This entry records a search over pressure for SrTi2PbO6 (P4mm). The target is a band gap of 1.684 eV, within 0.006 eV, and each run is an optB88-vdW calculation in Quantum ESPRESSO 7.5. The crystal structures were relaxed beforehand with PBE, not with the method used here. The available runs cover 0, 2.5, 5 and 7.5 GPa and nothing in between.

At 0 GPa the result is 1.770 eV. My first run used a setting at one end of the available range, and the value came out too high. That left only the settings on one side. I ran 5 GPa next, and it gave 1.680 eV.

This result meets the target within the tolerance, and two runs were enough. An interpolation between the runs puts exactly 1.684 eV at about 4.78 GPa.